Task: find which of 11 crystals of space group Pmn2_1 has a transverse speed of sound of 4.80 km/s, within 0.05 km/s. Transverse speed of sound is calculated one candidate at a time with PET-OMat-S in UPET.

Earlier calculations provide the following mean nearest-neighbour distances for the candidates.

| candidate | mean nearest-neighbour distance (Å) |
|---|---|
| GaIn2Sb2As | 2.657 |
| FeMoAs2 | 2.453 |
| TiCoGe2 | 2.480 |
| MgCu2SiS4 | 2.229 |
| ZrPtSi2 | 2.588 |
| NiIrSi2 | 2.372 |
| NiMoSi2 | 2.386 |
| Ga2SbAs | 2.537 |
| NiPdSi2 | 2.356 |
| MnFeB2 | 1.977 |
| TiIrGe2 | 2.551 |

Among crystals of space group Pmn2_1, a larger mean nearest-neighbour distance has mostly gone with a lower transverse speed of sound in earlier results. The search uses this to choose candidates.

The first candidate is TiCoGe2, with a transverse speed of sound of 2.42 km/s. The value is too low. MnFeB2, whose mean nearest-neighbour distance is smaller at 1.977 Å, gives 4.79 km/s. The result lies within the tolerance, so the search stops at this crystal.